**Finding a suitable formation energy among crystals of space group R-3m**

I wanted to find out which of 14 crystals of space group R-3m had a formation energy of −1.30 eV/atom, within 0.08 eV/atom. The candidates were calculated one at a time with PBEsol in VASP. Earlier calculations had given the mean nearest-neighbour distance for each candidate, as shown in the following table.

| candidate | mean nearest-neighbour distance (Å) |
|---|---|
| RbYF4 | 2.31 |
| Zn5TeS4 | 2.52 |
| K2MgC2O6 | 1.63 |
| TiNbC2 | 2.18 |
| Cu3Ag2 | 2.57 |
| CuPb2BrO2 | 2.24 |
| Sc3GaN4 | 2.20 |
| Nb2W3 | 2.74 |
| CdPb3Te4 | 3.14 |
| NiAu | 2.64 |
| Hf2SiO | 2.39 |
| Na6ZnGa2 | 2.87 |
| ZnPb3Te4 | 3.09 |
| Y2Ni3S2 | 2.35 |

Since earlier results for crystals of space group R-3m mostly paired a larger mean nearest-neighbour distance with a higher formation energy, this was used to decide which candidate to try. The search began with Na6ZnGa2. Its formation energy came out as 0.01 eV/atom. The value was too high. The next candidate therefore had a smaller mean nearest-neighbour distance: Hf2SiO, with 2.39 Å, which gave −1.35 eV/atom. This crystal was therefore the one sought, found after two runs.